## PtSnSe4 (single layer): finding the right biaxial strain in its plane for a target band gap

What biaxial strain in its plane puts the band gap of PtSnSe4 (single layer) at 0.684 eV? Within 0.020 eV is good enough. We try settings one by one with PBE in VASP. We can't pick any setting we like. We can run at -3, -1.5, 0, +1.5 and +3 %, and only there.

At 0 %, the result is 0.858 eV. That's our starting point. The value is too high. To see which way it moves, we need a second run. At +1.5 % it's 0.937 eV.

The straight line through the last two results reaches the target near −3.3 %. So next is −3 %, the closest we have. That gives 0.675 eV. Close enough to 0.684 eV. We can stop.